## Finding the biaxial strain in the (010) plane that gives W3MoSe4S4 (Pmm2) a chosen band gap

For W3MoSe4S4 (Pmm2), the band gap is to reach 0.87 eV, within 0.01 eV. The biaxial strain in the (010) plane needed for this is found with optB88-vdW calculations in CP2K. The geometry of each crystal was relaxed beforehand, using PBE+D3(BJ). The available runs are limited to -2, -1, 0, +1 and +2 %.

Starting at +2 %, the value is 0.45 eV. The opening run used the extreme setting at one end. Its result was too low. So the search moves inward to +1 %. This gives 0.64 eV.

A straight line through the last two runs reaches the target at about -0.2 %. The nearest setting available is 0 %. It gives 0.84 eV. This is closer, but still short of the target. The next run goes on to -1 %. It gives 0.87 eV. This lies close enough to the target of 0.87 eV. The search stops after four runs.

Every run described so far appears in the table below, in the order in which it was done.

```
strain (%)	band gap (eV)
2	0.45
1	0.64
0	0.84
-1	0.87
```